**Control of lattice parameter c in AlIn3P4 (Pmm2) by share of P replaced by Sb**

For AlIn3P4 (Pmm2), the share of P replaced by Sb is sought at which the lattice parameter c equals 6.3055 Å to within 0.0300 Å. Each run uses MACE-MPA-0 in MACE. The available settings are limited to 0, 25, 50, 75 and 100 %.

We start at 0 %, which gives 5.8462 Å.

The first run sat at the limit of the available settings and fell short of the target. The next run, with 25 %, gives 6.0301 Å.

The last step went in the right direction but not far enough, so the next run is at 50 %. It gives 6.1943 Å.

A straight line through the two latest runs meets the target at roughly 67 %. The next run is therefore at 75 %, the nearest available setting, giving 6.3098 Å.

This meets the target of 6.3055 Å within the tolerance, and no further runs are needed.

Below, the runs described in this section are listed in the order of execution.

| share replaced (%) | c (Å) |
|---|---|
| 0 | 5.8462 |
| 25 | 6.0301 |
| 50 | 6.1943 |
| 75 | 6.3098 |